### Matching a set lattice parameter c for ZnHgTeSe (P3m1) by varying the share of Hg replaced by Cd

The lattice parameter c of ZnHgTeSe (P3m1) is calculated at several values of share of Hg replaced by Cd with Stillinger-Weber in LAMMPS, until it reaches 7.07 Å to within 0.01 Å. Runs can be carried out at 0, 33.3, 66.7 and 100 %, and nowhere in between.

The first run, at 66.7 %, gives 7.10 Å. Too high, but with only one point the direction is unclear. A second run at 100 % gives 7.07 Å. This lies within the tolerance, so the search ends here.